The mean nearest-neighbour distance of AlGa5As6 (Cm) as a function of biaxial strain in the (001) plane: locating the target

The question for AlGa5As6 (Cm) is at which biaxial strain in the (001) plane its mean nearest-neighbour distance reaches 2.439 Å, within 0.001 Å. We are answering it with r2SCAN calculations in VASP. For now, the set of settings we can run is limited to -1, -0.5, 0, +0.5 and +1 %.

The first run, at 0 %, gives 2.451 Å.
Our current value is too high, and stretching a crystal usually moves its atoms apart. That tells us which side to search, so the next setting was -0.5 %, giving 2.445 Å.
The linear estimate from the two most recent runs is about -1.00 %, so we went to the nearest available setting, -1 %. That gives 2.439 Å.
This is close enough to the target of 2.439 Å, and we stop after three runs.